The aim is to identify the biaxial strain in the (001) plane for which ZnIn2Te4 (I-4) exhibits a volume per atom of 33.71 Å³ within 0.05 Å³. The calculations employ PBE+D3 as implemented in CP2K. Calculations could be carried out only at -1.6, -0.8, 0, +0.8 and +1.6 %.

An initial calculation at +0.8 % yields 33.98 Å³. The current value is too high. As stretching a crystal usually gives it more volume, the appropriate next setting is -0.8 %, for which the calculation returned 33.46 Å³. A straight line through the last two runs reaches the target at approximately -0.03 %. The nearest available setting, 0 %, gives 33.72 Å³. The target is thus met at 0 %, where the value is 33.72 Å³. In total, three runs were needed.